# Finding the strain along [001] under uniaxial stress that gives Ti2WSnS8 (C2/m) a chosen uniaxial stress

The question here is at which strain along [001] under uniaxial stress the uniaxial stress of Ti2WSnS8 (C2/m) reaches -0.677 GPa, within 0.100 GPa. We answer it with calculations using PBE in VASP. Keep in mind that runs exist for -2, -1, +1 and +2 % only.

At +1 %, the first run gives 0.626 GPa.

At this point the result is too high. It is known that more stretching needs more tensile stress. The search therefore continues with -2 %, and the value becomes -1.410 GPa.

Drawing a straight line through the last two results, we expect the target at about -0.9 %. The run at -1 %, the nearest setting we can use, gives -0.682 GPa.

With this result the target of -0.677 GPa is met, and the search ends.